**Finding the share of Pd replaced by Ni that gives Ti2TaPd3Ge3 (Amm2) the wanted mean nearest-neighbour distance**

Goal: find the share of Pd replaced by Ni that brings the mean nearest-neighbour distance of Ti2TaPd3Ge3 (Amm2) to 2.4825 Å within 0.0020 Å, using PBE calculations in CP2K 2026.2. I can run the calculation at 0, 33.3, 66.7 and 100 % and at no other setting.

Starting point: 33.3 %, with a result of 2.5174 Å.

The result lies above the target. To see which way the value moves, I made a second run at 0 %. It comes out at 2.5794 Å.

A straight line through the last two runs reaches the target at about 52 %. The nearest available setting is 66.7 %, which gives 2.4886 Å.

The direction was right, but the step was too short. The next run is at 100 %, with 2.4825 Å.

This value is acceptable, and I stopped the search.

For reference, I have collected all runs in the table that follows, in the order in which they were made.

| share replaced (%) | mean nearest-neighbour distance (Å) |
|---|---|
| 33.3 | 2.5174 |
| 0 | 2.5794 |
| 66.7 | 2.4886 |
| 100 | 2.4825 |